For Hf2NiRuSi2 (R-3m), runs with PET-OMat-S in UPET 0.3.1 were used to locate the pressure that gives a lattice parameter c of 23.0917 Å ± 0.0100 Å. The search is restricted to the computed settings, namely 0, 1.5, 3 and 6 GPa.

The search begins at 3 GPa, where the result is 23.0542 Å.

As pressure usually shortens the lattice parameters, and the value obtained so far was too low, the search continued with 0 GPa. The result was 23.1388 Å.

A straight line through the last two runs reaches the target at about 1.7 GPa. The nearest available setting is 1.5 GPa, which gives 23.0984 Å.

The result is close enough to 23.0917 Å, so no further runs are needed. The search took three runs.